We look for the pressure that brings the mean nearest-neighbour distance of Ba3SrH6Se12N2 (P-6) to 1.9083 Å, within 0.0020 Å, using PBE calculations in the unnamed plane-wave code. We can compute the crystal only at 0, 2, 4 and 8 GPa.

The first run, at 0 GPa, gives 1.9244 Å.

The current value is too high. It is known that pressure usually brings the atoms closer together, so the search shifts to 2 GPa and finds 1.9088 Å. That meets the target of 1.9083 Å within the tolerance, so no further runs are needed.